At which strain along [100] under uniaxial stress does the minimum direct gap of V2O5 (Pmmn) equal 1.87 eV, within 0.01 eV? LDA calculations in VASP are used to answer this. Runs are available at -1, 0, +1 and +2 % and at no intermediate or further settings.

The run at 0 % is the first and gives 1.81 eV.

The value is below the target, and the direction of change is not yet known, so a second run is done at −1 %, giving 1.87 eV. This meets the target within the tolerance. The search stops here, with two runs made in total.